This section identifies which of 11 crystals that contain calcium has a band gap of 5.163 eV, within 0.200 eV. We calculated candidates one by one with HSE06@PBE in GPAW. We took the structures from earlier relaxations with PBE. The table lists the mean atomic mass of each candidate, which was already known.

```
candidate	structure	mean atomic mass (u)
Ca4SnPbO8	P2/m	43.9
CaClF	P6_3/mmc	31.5
Ca2SeSO6	Pmn2_1	28.7
CaCdF4	P4/mmm	38.1
CaLi2MgP2O8	P-3	19.2
SrCaO2	R-3m	39.9
CaSeO3	Pnma	33.4
CaHgI2F2	R-3m	88.7
CaGa4O7	C2/c	35.9
CaCdAsI	Pmm2	88.6
Ba2CaZr3O9	Amm2	48.8
```

The choice of candidates followed a trend from earlier results for crystals that contain calcium. In these, the band gap mostly falls as the mean atomic mass rises.

For CaLi2MgP2O8, the first candidate, the band gap is 7.397 eV. The value is too high. The next candidate, Ca4SnPbO8, has a higher mean atomic mass of 43.9 u and gives 3.159 eV. A straight line through the last two results points to a mean atomic mass near 32.2 u. The nearest candidate left is CaClF (31.5 u), and it gives 7.162 eV. A straight line through the last two results puts the target at a mean atomic mass of about 37.7 u. Of the remaining candidates, CaCdF4 comes nearest (38.1 u). It gives 6.099 eV. A linear estimate places the target near a mean atomic mass of 43.9 u. The closest remaining candidate is SrCaO2, with 39.9 u, which gives 5.215 eV. This is the crystal that was sought.